The degree of spin polarisation near the Fermi level is to be calculated with PBEsol in GPAW 26.7.0, one crystal at a time, until one of 11 crystals that contain ruthenium is found with a value of 74.3 %, within 3.0 %. All calculations start from structures that were relaxed earlier with PBE. The table gives the known mean atomic mass of all candidates.

| candidate | structure | mean atomic mass (u) |
|---|---|---|
| CoRhRu2 | P-6m2 | 91 |
| Co3NiRu | I4mm | 67 |
| Fe5Pt2Ru | Cmmm | 96 |
| K2RuBr3Cl3 | R3m | 58 |
| Al5CoNi3Ru | Amm2 | 47 |
| Ga3Ru5 | Cmmm | 89 |
| AlFeNiRu | F-43m | 61 |
| TiCoRuW | P4mm | 98 |
| Ti2AlRuO6 | R3 | 32 |
| SrCaHfRuO6 | F-43m | 50 |
| Sr2NbRuO6 | I4/m | 47 |

Earlier results for crystals that contain ruthenium show that those with a higher mean atomic mass mostly have a lower degree of spin polarisation near the Fermi level. This guides the choice of the next candidate.

1. CoRhRu2 is calculated first, and its degree of spin polarisation near the Fermi level is 4.4 %.
2. Because the last result falls short of the target, Al5CoNi3Ru is taken next for its lower mean atomic mass of 47 u. Its result is 2.7 %.
3. The rule of thumb fails for Al5CoNi3Ru, whose result moved away from the target. The mean atomic mass is not all that counts, and further candidates are tried. Since the value is too low, the next crystal should have a lower mean atomic mass. The choice is Ti2AlRuO6, at 32 u, and it yields 74.7 %.

This value satisfies the tolerance, and the search among the crystals stops with this one.